Searching films with (100) faces for a target electron affinity

The question is which of 12 films with (100) faces reaches an electron affinity of 4.282 eV, within 0.080 eV. I compute the candidates one by one with AM05 in SIESTA 5.4.2. The crystal structures had been relaxed with PBE before these calculations. The table gives the band gap of each candidate, taken from earlier calculations.

```
candidate,crystal structure,film,band gap (eV)
MgO(100),P4_2/mnm,8.3 Å,3.1
LiBeAs(100),P4/nmm,11.3 Å,1.2
ZrO2(100),Pca2_1,8.0 Å,3.6
MgZnO2(100),C2/m,12.9 Å,2.3
BaZrS3(100),Pnma,10.8 Å,0.9
Pb5SeS4(100),Immm,4.3 Å,1.7
ZnSiO3(100),C2/m,17.8 Å,1.3
CsVAs2Te7(100),C2,5.3 Å,0.3
CdHg4Se5(100),I-4m2,4.4 Å,1.6
Mg5TeSe3S(100),Imm2,6.4 Å,2.1
In5AsN4(100),Imm2,7.3 Å,0.5
Zn4HgTeSe4(100),Imm2,4.2 Å,2.0
```

For films with (100) faces, a larger band gap has mostly gone with a smaller electron affinity in earlier results, and this guided my choice. For MgZnO2(100), the first candidate, I get 2.644 eV. Too low, so next comes In5AsN4(100) with a smaller band gap of 0.5 eV, giving 4.287 eV. So this crystal is the one I was looking for, found after two runs.